### A target formation energy among crystals of space group Cm that contain tin

Question: which of 12 crystals of space group Cm that contain tin has a formation energy of -0.272 eV/atom, within 0.040 eV/atom? The formation energy is calculated with PBEsol in GPAW 26.7.0, one candidate at a time. From earlier calculations, the candidates have the following mean nearest-neighbour distances:

| candidate | mean nearest-neighbour distance (Å) |
|---|---|
| Si11Sn | 2.367 |
| Si2Ge2Sn | 2.432 |
| Ba2Sn2Te3Se3 | 2.879 |
| Si2GeSn | 2.437 |
| Na2ZnSnSe3S | 2.544 |
| Ge4SnTe5 | 2.859 |
| SiGe4SnC6 | 1.960 |
| Si2SnPbAs2P2 | 2.590 |
| Si3GeSn2 | 2.459 |
| Al4Cu4PdSn | 2.482 |
| Sr2Sn2Te3Se3 | 2.844 |
| Ca2Sn2Te3Se3 | 2.814 |

Among crystals of space group Cm that contain tin, those whose mean nearest-neighbour distance is larger have mostly shown a lower formation energy in earlier results. The search uses this as a guide. The first candidate, Ba2Sn2Te3Se3, gives -0.797 eV/atom. Since the result falls short of the target, the next candidate is chosen with a smaller mean nearest-neighbour distance. This is Na2ZnSnSe3S, with a mean nearest-neighbour distance of 2.544 Å, and its calculation yields -0.721 eV/atom. The result is too low. Next comes Si2Ge2Sn, whose mean nearest-neighbour distance is smaller (2.432 Å). It gives 0.066 eV/atom. A straight line through the last two results puts the target at a mean nearest-neighbour distance of about 2.480 Å. Of those left, Al4Cu4PdSn comes nearest (2.482 Å) and gives -0.294 eV/atom. Al4Cu4PdSn gives -0.294 eV/atom and meets the target, after four runs.